The question is at which biaxial strain in its plane the ionisation energy of MoBr2O2 (single layer) reaches 7.013 eV, within 0.004 eV. We answer it with PBE calculations in VASP. Only the settings -0.5, 0, +0.5 and +1 % can be used here, so any value in between has to be judged from these runs.

Run 1 is at 0 % and yields 6.960 eV. This falls short of the target, but the direction of change is not yet known. A run at +1 % gives 7.016 eV. That meets the target within the tolerance, which ends the search after two runs.